Among 13 crystals that contain cadmium, we look for a band gap of 1.465 eV. Anything within 0.060 eV will do. The band gap comes from HSE06 calculations in PySCF, done for one candidate after another. The crystal structures were relaxed beforehand, with PBEsol.

To guide the choice, we use the mean atomic mass. It is known for all candidates, as listed below.

<table>
<tr><th>candidate</th><th>structure</th><th>mean atomic mass (u)</th></tr>
<tr><td>Cd4TeSeS2</td><td>P3m1</td><td>90.04</td></tr>
<tr><td>Cd2HgTe2Se</td><td>P3m1</td><td>126.60</td></tr>
<tr><td>HgCdTe2</td><td>R3m</td><td>142.05</td></tr>
<tr><td>KCdBi</td><td>P4/nmm</td><td>120.16</td></tr>
<tr><td>Cd3PbS4</td><td>Amm2</td><td>84.08</td></tr>
<tr><td>Cd2AsBr</td><td>P3m1</td><td>94.91</td></tr>
<tr><td>Cd2TeS</td><td>P3m1</td><td>96.12</td></tr>
<tr><td>KCdAs</td><td>P4/nmm</td><td>75.48</td></tr>
<tr><td>Cd3HgTe4</td><td>Cm</td><td>131.03</td></tr>
<tr><td>Cd2AsCl</td><td>P3m1</td><td>83.80</td></tr>
<tr><td>CdS</td><td>NiAs type</td><td>72.23</td></tr>
<tr><td>Cd3HgS4</td><td>Cm</td><td>83.26</td></tr>
<tr><td>CdHgSeS</td><td>R3m</td><td>106.01</td></tr>
</table>

Among crystals that contain cadmium, a higher mean atomic mass mostly goes with a smaller band gap. This guides our choice.

We begin with Cd3HgTe4. Its calculated band gap is 0.832 eV. Since the value is too low, a crystal with a lower mean atomic mass is chosen next. This is CdHgSeS, with 106.01 u, and it gives 0.457 eV. The value for CdHgSeS went the wrong way. A rule of thumb is only a tendency. Clearly the mean atomic mass is not the whole story. We keep searching. To bring the value up, the next candidate has a lower mean atomic mass: CdS (72.23 u). The result is 1.442 eV. This crystal is the one we were looking for.